ZrSe3 (single layer): setting the ionisation energy by biaxial strain in its plane

Calculations in VASP with PBEsol are used here. They should find the biaxial strain in its plane at which ZrSe3 (single layer) reaches an ionisation energy of 5.249 eV, within 0.020 eV. Each run must use one of the listed settings. These are -0.8, 0, +0.8 and +1.6 %.

First try: 0 %. This gives 5.203 eV.

The result is too low. One run says nothing about direction. So +1.6 % is tried. The result is 5.373 eV.

By a straight line through the last two points, the target lies at about +0.43 %. The run at +0.8 %, the nearest setting, gives 5.290 eV.

At this point the search stops. Neither 0 % nor +0.8 % is within the tolerance, although 5.249 eV lies between their results. The two are neighbours. Closest is +0.8 %, with 5.290 eV. Interpolating linearly gives about +0.42 % for the target.